This entry records a search over strain along [1-100] under uniaxial stress for SiC (P3m1). The target is a volume per atom of 10.50 Å³, within 0.01 Å³, and each run is a PET-OMAD-S calculation in UPET. The available runs cover -1, 0, +1 and +2 % and nothing in between.

At 0 % the result is 10.35 Å³. At this point the value was too low, and it is known that stretching a crystal usually gives it more volume. Following that, I tried +1 %, which gave 10.42 Å³.

A linear estimate gives about +2.1 %. The nearest available setting is +2 %, and there the value is 10.50 Å³. This lies close enough to the target of 10.50 Å³, and I stopped after three runs.